This search identifies, among 15 crystals of 5 elements, a crystal whose effective hole mass equals 1.614 mₑ within 0.060 mₑ, calculating one candidate at a time (LDA, CP2K). Previously calculated band gaps of the candidates are given below.

| candidate | structure | band gap (eV) |
|---|---|---|
| Rb2CaSnBrCl5 | Amm2 | 2.5 |
| AlGaIn4Se3S3 | Cm | 1.3 |
| Sc4Sb3AsTe4Se8 | R3m | 0.4 |
| MgScGaSnN4 | Pm | 1.4 |
| ZnCuAgGeS4 | I-4 | 0.4 |
| CsRbScTlCl6 | F-43m | 3.0 |
| Mg2ZnAl2Si3N8 | Pm | 2.4 |
| Al3Ga5Te2Se2S4 | P1 | 1.3 |
| GaAg2BSe2S2 | C2 | 1.1 |
| Sc2AlGa4InAs8 | Pm | 0.5 |
| Al3Ga2InSb4P2 | C2 | 0.3 |
| ScInSiSnO7 | P1 | 3.0 |
| GaAg2BSe3S | P1 | 1.0 |
| ScTiInSiO7 | P1 | 3.4 |
| Al3Ga3Sb2As3P | P31m | 0.9 |

Earlier results show that crystals of 5 elements with a larger band gap mostly have a larger effective hole mass. The selection follows this trend.

First, Al3Ga2InSb4P2 is calculated: 0.123 mₑ.

The result falls short of the target. Next is Rb2CaSnBrCl5, with a larger band gap of 2.5 eV, which yields 0.481 mₑ.

Too low. A larger band gap is needed, so CsRbScTlCl6 (band gap 3.0 eV) is calculated, giving 0.585 mₑ.

This is too low, so a crystal with a larger band gap follows: ScTiInSiO7 (3.4 eV), giving 1.628 mₑ.

The search stops here: this is the crystal sought.